Finding the biaxial strain in the (001) plane that gives ZrO2 (P4_2/nmc) a chosen maximum zone-centre phonon frequency without LO shift

At what biaxial strain in the (001) plane does ZrO2 (P4_2/nmc) reach a maximum zone-centre phonon frequency without LO shift of 639.06 cm⁻¹, to within 3.00 cm⁻¹? Calculations with PBEsol in Quantum ESPRESSO 7.5 answer this. Any answer must be taken from the settings that can actually be run, which are -2.4, -1.2, 0, +1.2 and +2.4 %.

The search begins with a run at +1.2 %, giving 633.05 cm⁻¹. That falls short of the target. To find out which way to go, we add a run at 0 %, and it gives 640.63 cm⁻¹. That is close enough to the target of 639.06 cm⁻¹, and the search stops after two runs. Between the runs, the value would be exactly 639.06 cm⁻¹ at about +0.25 %, by interpolation.